I looked for the pressure at which the minimum direct gap of Ba3ZnP2O (P4/mmm) hits 1.36 eV (tolerance 0.01 eV), using HLE17 in VASP. The structures were relaxed with HSE06 beforehand. Runs are only available at 0, 1.5, 3 and 4.5 GPa.

The first run, at 0 GPa, gives 1.46 eV.

The value from the first run, at the edge of the available settings, is too high. That leaves one direction only, and 1.5 GPa gives 1.41 eV.

A straight line through the last two runs reaches the target at about 3.0 GPa. The nearest available setting is 3 GPa, which gives 1.36 eV.

Close enough to 1.36 eV, so that ends the search after three runs.